At which strain along [100] under uniaxial stress does the density of Al2Ru (I4/mmm) reach 6.277 g/cm³, within 0.004 g/cm³? We answer this with PBEsol calculations in GPAW 26.7.0. The choice of settings is limited to -1, 0, +1 and +2 %.

A first run at 0 % returns 6.247 g/cm³.

It is known that stretching a crystal usually lowers its density. The value so far is too low, so the next run uses -1 %, with a result of 6.275 g/cm³. This falls within the tolerance. The search is complete after two runs.